The question was which of 12 crystals that contain iodine has a Young's modulus of 25.03 GPa, within 1.00 GPa. I calculated the Young's modulus one candidate at a time with PET-OMat-S in UPET 0.3.1.

The table below collects the mean nearest-neighbour distance of the candidates from earlier calculations.

| candidate | mean nearest-neighbour distance (Å) |
|---|---|
| NaScI2N2 (P4/mbm) | 2.3065 |
| Cs2GePbI6 (P4/mmm) | 3.3030 |
| NaBiPI (R3m) | 2.9565 |
| Cs3As2I9 (P-3m1) | 3.1229 |
| CsTlICl (P4mm) | 3.2711 |
| NiAgPI (R3m) | 2.4544 |
| Mg3CdI2N2 (Cmm2) | 2.2933 |
| Rb2WI6 (Fm-3m) | 3.0700 |
| CsSnIBrCl (Pmmm) | 3.1645 |
| AgI (zinc blende) | 2.8701 |
| K4SrSe2I2 (P4/mmm) | 3.2363 |
| NaI (zinc blende) | 3.1032 |

To choose, I relied on what earlier results show for crystals that contain iodine: where the mean nearest-neighbour distance is larger, the Young's modulus is mostly lower. NaI came first and gave 5.10 GPa. Too low, so I picked NiAgPI, whose mean nearest-neighbour distance of 2.4544 Å is smaller. Its result was 25.10 GPa. That puts it within the tolerance, so I stopped the search with this crystal.